Among 12 crystals that contain sulfur, one with an effective electron mass of 0.572 mₑ, within 0.030 mₑ, was sought. The effective electron mass was calculated for one candidate at a time with GPAW 26.7.0 at the LDA level. From earlier calculations, the following values of minimum direct gap are available for the candidates.

<table>
<tr><th>candidate</th><th>minimum direct gap (eV)</th></tr>
<tr><td>BaAgSF (P4/nmm)</td><td>1.4</td></tr>
<tr><td>Zn5HgS6 (P3m1)</td><td>0.9</td></tr>
<tr><td>NbAg3S4 (P-43m)</td><td>2.0</td></tr>
<tr><td>TaAu3S4 (P-43m)</td><td>1.0</td></tr>
<tr><td>BaCuSF (P4/nmm)</td><td>1.4</td></tr>
<tr><td>Al2Cu2Se3S (C2)</td><td>1.2</td></tr>
<tr><td>GaS (P6_3mc)</td><td>1.6</td></tr>
<tr><td>ZrSO (P2_13)</td><td>3.0</td></tr>
<tr><td>MgCdHgS3 (P3m1)</td><td>0.7</td></tr>
<tr><td>FeS2 (Pnnm)</td><td>1.3</td></tr>
<tr><td>HfPtS4 (P2/m)</td><td>0.8</td></tr>
<tr><td>ZnS (wurtzite)</td><td>2.2</td></tr>
</table>

Since, for crystals that contain sulfur, a larger minimum direct gap has mostly been accompanied by a larger effective electron mass in earlier results, candidates are chosen with this in view.

BaAgSF was calculated first, yielding an effective electron mass of 0.341 mₑ.

The value falls short of the target. Accordingly, NbAg3S4, whose minimum direct gap is larger at 2.0 eV, was calculated next and yielded 0.591 mₑ.

The target of 0.572 mₑ is thus met within the tolerance, and the search is concluded after two runs.